For Fe2Co3Au3 (Pmmm), the aim was to find the pressure at which the lattice parameter c came to 7.57 Å, to within 0.01 Å. This was done by calculations with PBE, using Quantum ESPRESSO. Calculations could be performed at 0, 4, 8 and 16 GPa, and at these settings alone.

Starting at 16 GPa, the calculation gave 7.45 Å. So far the result had been too low. It is known that pressure usually shortens the lattice parameters. The search therefore moved to 8 GPa, and this gave 7.52 Å. By a linear estimate through the last two points, the target lay at about 2.3 GPa. At 4 GPa, the nearest setting that could be used, the result was 7.57 Å. This result met the target of 7.57 Å within the tolerance, which ended the search after three runs.

For reference, every run of this search is collected below in chronological order.

\begin{tabular}{lr}
\hline
pressure (GPa) & c (Å) \\
\hline
16 & 7.45 \\
8 & 7.52 \\
4 & 7.57 \\
\hline
\end{tabular}